## Choosing the share of Sb replaced by As for a desired lattice parameter b in AlGa4Sb5 (Imm2)

Using r2SCAN as run in VASP, calculations are performed for AlGa4Sb5 (Imm2) at several values of the share of Sb replaced by As until its lattice parameter b lies within 0.080 Å of 21.688 Å. The calculations are possible at the settings 0, 40, 60, 80 and 100 % and at no others.

The search begins at 40 %, where the result is 21.027 Å.
This falls short of the target. To learn which way the setting has to go, a second run is made at 60 %, giving 20.701 Å.
Since the last step led away from the target, the setting is moved to the opposite side, to 0 %, and gives 21.727 Å.
This is close enough to the target to end the search, which took three runs in total.
A closer estimate follows from interpolating between the runs, which gives about 2.2 % for exactly 21.688 Å.